Question: which of 9 crystals that contain cadmium has a minimum direct gap of 0.34 eV, within 0.05 eV? The minimum direct gap is calculated with PBE+D3(BJ) in CP2K, one candidate at a time. The crystal structures were relaxed beforehand with PBEsol.

Known mean atomic mass of the candidates:

```
candidate,mean atomic mass (u)
ZnCd7S8 (P3m1),69.30
CdSnO3 (R-3),55.82
SrCdF4 (P4/mmm),46.00
Cd4HgTe5 (I-4),128.82
Cd2P3I (C2/c),74.11
Zn3Cd2HgSe6 (P3m1),91.28
Zn7CdTe2S6 (P3m1),63.60
ZnCdSn2O4 (Pmm2),59.90
CaCd2Sb2 (P-3m1),101.68
```

Earlier results for crystals that contain cadmium show that those with a higher mean atomic mass mostly have a smaller minimum direct gap. This guides the choice of candidates.

The search begins with Cd2P3I, for which the calculated minimum direct gap is 1.56 eV.

Above target, so the next choice is CaCd2Sb2, with a higher mean atomic mass of 101.68 u. It yields 0.35 eV.

This meets the target within the tolerance, and the search among the crystals ends here.